Which of 13 crystals of space group I422 reaches an elastic constant C12 of 117 GPa within 3 GPa? I address this with MACE-MPA-0 calculations in MACE 0.3.16, one candidate after another.

The table gives the mean nearest-neighbour distance of every candidate, as obtained in earlier calculations.

```
candidate,mean nearest-neighbour distance (Å)
In4CuPd,2.82
Zr4CoCu,2.73
Zr4CoAg,2.80
ZnAl4Ni,2.54
BaSrO4,1.93
Al4CuIr,2.57
Na4MgAu,3.10
MnFeSi4,2.43
ScNbSn4,2.97
In4NiAg,2.84
MnFeGe4,2.57
CoAuPb4,2.98
In4CuAu,2.87
```

For crystals of space group I422, earlier results indicate that the elastic constant C12 is mostly lower where the mean nearest-neighbour distance is larger. This guides my choice. A first calculation for Al4CuIr yields 157 GPa. The value lies above the target, so I select In4CuAu, with a larger mean nearest-neighbour distance of 2.87 Å. I find 50 GPa. The last two results, joined by a straight line, place the target at a mean nearest-neighbour distance of roughly 2.68 Å. I take Zr4CoCu, whose mean nearest-neighbour distance of 2.73 Å is closest, and obtain 117 GPa. I find the target of 117 GPa met by Zr4CoCu, with 117 GPa, after three runs.